The target is a mean nearest-neighbour distance of 2.754 Å ± 0.002 Å for HfZn3Ga3 (R-3m). The biaxial strain in the (0001) plane is varied and each setting is evaluated with PET-MAD-S 1.6 in UPET 0.3.1. Calculations are available only at the following settings: -1.5, -1, -0.5 and 0 %.

The first setting, 0 %, yields 2.768 Å. It is known that stretching a crystal usually moves its atoms apart. As the value so far is too high, the search moves to −1 %, which gives 2.740 Å. From a straight line through the last two runs, the target lies at about −0.50 %. The run at −0.5 %, the closest available setting, gives 2.754 Å. This agrees with the target within the tolerance. The search ends after three runs.